## Locating a required transverse speed of sound among crystals of space group R-3m

The question is which of 12 crystals of space group R-3m has a transverse speed of sound of 2.371 km/s, within 0.100 km/s. The transverse speed of sound is calculated for one candidate at a time with PBEsol in VASP.

The volume per atom of each candidate is known from earlier calculations and is listed below.

```
candidate   volume per atom (Å³)
Ba2CuIO2                    26.8
GaN                         11.9
K2SrC2O6                    14.8
B6Sb                        10.2
MgPb3S4                     23.6
RbLuS2                      25.3
CdSnSe2                     24.4
GaP                         20.2
Ga3InCd2O8                  12.1
LiYSe2                      22.2
GaAs                        23.0
Nb2MoB6                      8.9
```

Earlier results for crystals of space group R-3m show that those with a larger volume per atom mostly have a lower transverse speed of sound. This guides the choice of candidates. The first calculation concerns Ga3InCd2O8. Its transverse speed of sound comes out at 2.848 km/s. As the value is too high, a candidate with a larger volume per atom is selected, namely K2SrC2O6, with 14.8 Å³. Its result is 2.631 km/s. Since the value exceeds the target, the next candidate should have a larger volume per atom. The calculation for GaP, whose volume per atom is 20.2 Å³, gives 3.569 km/s. Against the expected tendency, GaP takes the result further from the target. The volume per atom evidently does not determine the outcome alone, and the search goes on. Because the result lies above the target, the choice falls on a crystal with a larger volume per atom, namely RbLuS2 (25.3 Å³). The calculated value is 2.412 km/s. With this result inside the tolerance, the search identifies this crystal as the one sought.